Target: an electron affinity of 3.871 eV within 0.200 eV, among 14 films with (111) faces. Each candidate is calculated in turn with r2SCAN in GPAW 26.7.0. From previous calculations, the candidates have the following band gaps:

| candidate | crystal structure | film | band gap (eV) |
|---|---|---|---|
| Cs2PtI6(111) | Fm-3m | 19.5 Å | 0.87 |
| Rb2SnBr6(111) | Fm-3m | 18.4 Å | 1.83 |
| Si(111) | diamond | 15.7 Å, H-capped | 1.10 |
| Cs2SnBr6(111) | Fm-3m | 6.2 Å | 2.26 |
| C(111) | diamond | 10.3 Å, H-capped | 3.16 |
| Cs2TeI6(111) | Fm-3m | 20.1 Å | 1.70 |
| Rb2PdCl6(111) | Fm-3m | 22.8 Å | 1.52 |
| CaF2(111) | fluorite | 15.7 Å | 7.62 |
| Na2S(111) | antifluorite | 7.5 Å | 2.95 |
| Ag2O(111) | Pn-3m | 5.6 Å | 0.84 |
| BaCl2(111) | fluorite | 4.2 Å | 5.86 |
| Sn(111) | diamond | 3.8 Å, H-capped | 0.89 |
| CaCl2(111) | fluorite | 7.6 Å | 5.85 |
| Cs2TeCl6(111) | Fm-3m | 12.0 Å | 2.98 |

Earlier results for films with (111) faces show that a larger band gap mostly goes with a smaller electron affinity. This guides the choice of candidates.

The first candidate, Sn(111), gives 4.182 eV. Above the target, so a larger band gap is tried next. Si(111), at 1.10 eV, gives 3.756 eV. This crystal is the one looked for, and the search ends here.